This section determines the pressure that gives LaY (WC type) a mean nearest-neighbour distance of 3.3444 Å, within 0.0090 Å, from LDA calculations in Quantum ESPRESSO. The available settings are limited to 0, 2, 4 and 8 GPa.

The search begins at 2 GPa, which gives 3.4721 Å.

The current value is too high. Since pressure usually brings the atoms closer together, the next run uses 4 GPa and gives 3.4272 Å.

A linear estimate from the last two runs places the target near 7.7 GPa. We run the closest available setting, 8 GPa, and obtain 3.3506 Å.

This value is within the tolerance, which ends the search.

The next table records the complete sequence of runs described in this section, in the order in which we made them.

| pressure (GPa) | mean nearest-neighbour distance (Å) |
|---|---|
| 2 | 3.4721 |
| 4 | 3.4272 |
| 8 | 3.3506 |